The question was at which biaxial strain in the (110) plane the minimum optical phonon frequency of AuPd3 (Cu3Au type) reaches 117.35 cm⁻¹, to within 0.60 cm⁻¹. I've tried to answer it with PBEsol calculations in SIESTA. The calculations can only be run at -2, -1, 0, +1 and +2 %.

At 0 %, the starting point, the result was 123.93 cm⁻¹.

Too high, then, though from one point there's no telling which way to go. I therefore did a second run at -2 %, which came out at 129.49 cm⁻¹.

A straight line through the last two runs reaches the target at about +2.4 %. The nearest available setting is +2 %, which gave 117.26 cm⁻¹.

That falls within the tolerance, so no further runs were needed.